### Finding a target effective hole mass among crystals of three elements

We look for a crystal with an effective hole mass of 0.466 mₑ, allowing 0.040 mₑ, among 13 crystals of three elements. One candidate at a time is calculated with LDA in SIESTA. All structures were first relaxed with r2SCAN. Only then were the listed properties calculated, with a different method. For each candidate, the band gap is already known from previous calculations:

| candidate | band gap (eV) |
|---|---|
| Cd2SeS (P3m1) | 0.5 |
| Zn6Se5S (Cm) | 1.4 |
| K3SbCl6 (Fm-3m) | 3.2 |
| LiTaO2 (P6_3/mmc) | 1.9 |
| Zr3Ge3N8 (P-6) | 1.4 |
| Si3GeO8 (Pmmm) | 3.8 |
| Al3InP4 (P-4m2) | 1.4 |
| Zn5PbTe6 (P3m1) | 0.5 |
| YIn4N5 (I4/m) | 0.5 |
| ScInO3 (P6_3/mmc) | 2.1 |
| B2PN (Pmn2_1) | 0.5 |
| Sc3GaN4 (C2/m) | 0.5 |
| Cs3AuGe4 (Pmmn) | 0.9 |

Within crystals of three elements, the effective hole mass has mostly been larger where the band gap is larger, according to earlier results. This rule, limited to crystals of three elements, steers the choice of candidates.

For Cd2SeS, the first candidate, the calculated effective hole mass is 0.207 mₑ.

Because this is too low, we try Cs3AuGe4, which has a larger band gap (0.9 eV), and obtain 0.438 mₑ.

With this result the search is complete, and this is the crystal that was looked for.